**Screening crystals of space group R-3m for a chosen value of the elastic constant C11**

Using PET-MAD-S 1.6+D3(BJ) in UPET 0.3.1, we calculate the elastic constant C11 of 11 crystals of space group R-3m one at a time until one comes to 101 GPa, within 10 GPa. For reference, the table below lists the volume per atom of every candidate, taken from earlier calculations.

| candidate | volume per atom (Å³) |
|---|---|
| SrPbI2F2 | 28.6 |
| Bi2Te3 | 35.0 |
| NaBiF4 | 14.7 |
| Zr3Si3N8 | 10.8 |
| LiSbBr4 | 26.4 |
| Sc2Al2GaN5 | 9.5 |
| KSbS2 | 25.8 |
| La2SeCl2F2 | 22.2 |
| B6Sb | 10.1 |
| KCoO2 | 10.9 |
| InP | 25.4 |

Earlier results for crystals of space group R-3m show that those with a larger volume per atom mostly have a lower elastic constant C11. This guides the choice of the next candidate.

For the first candidate, Zr3Si3N8, the calculation gives 347 GPa. That is too high, so next we take a crystal with a larger volume per atom: KSbS2, whose volume per atom is 25.8 Å³. It gives 80 GPa. A linear estimate based on the last two results suggests a volume per atom of about 24.6 Å³. We therefore calculate InP, whose volume per atom of 25.4 Å³ is the nearest remaining, and find 103 GPa. This is the crystal we were looking for, and the search ends here.